Sought is the biaxial strain in the (0001) plane at which TiSi7C8 (P3m1) has a mean nearest-neighbour distance of 1.83 Å, within 0.01 Å. Calculations with LDA in GPAW 26.7.0 are used. The settings available for runs are limited to -4.5, -3, -1.5 and 0 %.

The first run, at 0 %, gives 1.89 Å.

It is known that stretching a crystal usually moves its atoms apart. With the current value too high, -3 % was therefore chosen next, and 1.85 Å was obtained.

From a straight line through the last two results, the target is expected at about -4.5 %. The run at -4.5 %, the nearest possible, gives 1.83 Å.

The target is met at -4.5 % with 1.83 Å. In all, three runs were made.